Using MACE-MPA-0 in MACE 0.3.16, we calculate the Debye temperature of 12 crystals of four elements one by one until one reaches 493.84 K within 10.00 K. The candidates and their known mean atomic masses are listed below.

```
candidate,mean atomic mass (u)
ZrW3Si4Ge (Cm),92.0
ZrHfGe2O8 (P422),45.2
Zr3Hf2Pb5O15 (R3m),76.3
SrHf2SnO6 (P4/mmm),65.9
NiAu2PdSi4 (Pm),83.9
HfSi2GeO8 (Immm),36.3
VMoSiC (P3m1),46.7
ZrHf2NbO8 (P-42m),55.8
Ni3IrSiGe3 (Pm),76.8
SrBiSbO6 (P312),57.2
SrNb2PbO6 (Fm-3m),57.7
GaCd2CuTe4 (Cm),108.6
```

The choice is guided by earlier results for crystals of four elements: there, a higher mean atomic mass mostly means a lower Debye temperature. The first candidate is Ni3IrSiGe3, with a Debye temperature of 356.99 K. Below target. The next candidate, ZrHf2NbO8, has a lower mean atomic mass of 55.8 u and gives 322.54 K. Contrary to the rule of thumb, ZrHf2NbO8 moved the result away from the target. Mean atomic mass alone does not decide it, and we go on. Since the value is too low, we pick ZrHfGe2O8, whose mean atomic mass is lower at 45.2 u. The result is 495.35 K. That matches the target of 493.84 K, so this crystal is the one sought. The search ends after three runs.